Using PET-OMat-S+D3(BJ) in UPET, we determine at which pressure the volume per atom of La2SO2 (P-3m1) comes to 19.1 Å³, within 0.1 Å³. The runs were limited to 0, 2, 4, 6 and 8 GPa, and any answer has to be chosen from among these settings.

Run one is made at 0 GPa. It gives 19.4 Å³.

Because pressure lowers the volume per atom, a result that is too high tells us which side to search on. The next run uses 2 GPa and gives 19.1 Å³. Since this lies within the tolerance, the search is finished.